# Tuning the volume per atom of SnS2 (R-3m) by share of S replaced by Se

The aim is to find the share of S replaced by Se that gives SnS2 (R-3m) a volume per atom of 26.204 Å³, to within 0.100 Å³. Runs with rev-vdW-DF2 in VASP settle the question. Runs are available only at the following settings: 0, 33.3, 66.7, 91.7 and 100 %.

Starting at 66.7 %, the calculation gives 25.148 Å³. The value is below the target, and a single run cannot tell the direction. A second run at 100 % gives 26.207 Å³. This result is close enough to the target of 26.204 Å³, and the search stops after two runs.